Our target is an energy above the undeformed crystal of 12 meV/atom for Al2O3 (corundum), within 1 meV/atom, and the setting to vary is the uniaxial strain along x. Each run is an LDA calculation in the unnamed code. Only certain settings are open to the calculations here, namely +0.75, +1.5, +2.25 and +3 %.

A first calculation at +2.25 % comes out at 6 meV/atom.

Because the energy rises as the crystal is deformed further, a value that is too low points towards +3 %. Running that setting yields 11 meV/atom. That is within the tolerance, so the search stops here.